We look for the share of In replaced by Al at which In6SbAs3P2 (Cm) has a lattice parameter b of 4.0614 Å, within 0.0100 Å. The runs use PBEsol in VASP 6.6.1. Only the following settings are available for calculation: 0, 16.7, 66.7, 83.3 and 100 %.

First run: 0 %, result 4.3069 Å. The first run, made at the end of the available range, gave too high a value. This leaves the settings on one side only. Of these, 66.7 % is next, and it yields 4.1193 Å. From the last two runs, a straight line puts the target near 87 %. Taking the closest setting, 83.3 %, gives 4.0683 Å. The deviation from the target 4.0614 Å is within the tolerance. The search ends here.